# Which pressure gives Bi (R-3m) the wanted lattice parameter c

Finding the pressure at which the lattice parameter c of Bi (R-3m) is 11.8052 Å, within 0.0500 Å, took several PBE calculations in VASP, which I describe below. Runs are possible only at 0, 1.5, 3, 4.5 and 6 GPa, so that is the set of settings to choose from.

At 0 GPa, the first calculation came out at 12.1402 Å.

The value so far was too high, and since pressure usually shortens the lattice parameters, the next setting had to lie on the side that corrects this. I chose 1.5 GPa, which gave 11.7718 Å. Since this lies within the tolerance, the search was complete after two runs.